This search targets a density of 11.720 g/cm³ (within 0.010 g/cm³) for CoPt3Si3Ge (Pm), varying the biaxial strain in the (010) plane. All runs use r2SCAN in VASP 6.6.1. Runs can be performed at -2.4, -1.6, -0.8 and 0 %, but not at any intermediate setting.

We start at 0 %, which gives 11.470 g/cm³. So far the value is too low. We know that stretching a crystal usually lowers its density, so the search continues with -1.6 % and obtains 11.638 g/cm³. A linear estimate from the last two results points to about -2.38 %, so we run at -2.4 % and obtain 11.721 g/cm³. That result meets the target of 11.720 g/cm³ within the tolerance, and we stop after three runs.

The table below lists all runs described above, in the order in which they were made.

```
strain (%)  density (g/cm³)
0                    11.470
-1.6                 11.638
-2.4                 11.721
```